### Target density of SrCu2O3 (Cmmm): determination of the biaxial strain in the (010) plane

Target: a density of 5.478 g/cm³ for SrCu2O3 (Cmmm), within 0.010 g/cm³, set by biaxial strain in the (010) plane. Runs use r2SCAN in VASP. The accessible settings are limited to -3.6, -2.4, -1.2 and 0 %.

The search begins at -2.4 %, giving 5.668 g/cm³. So far the value is too high, and stretching a crystal usually lowers its density. This points to -1.2 %, which gives 5.575 g/cm³. A straight line through the last two runs reaches the target at about +0.1 %. The nearest available setting, 0 %, gives 5.484 g/cm³. This meets the target within the tolerance, and no further runs are needed.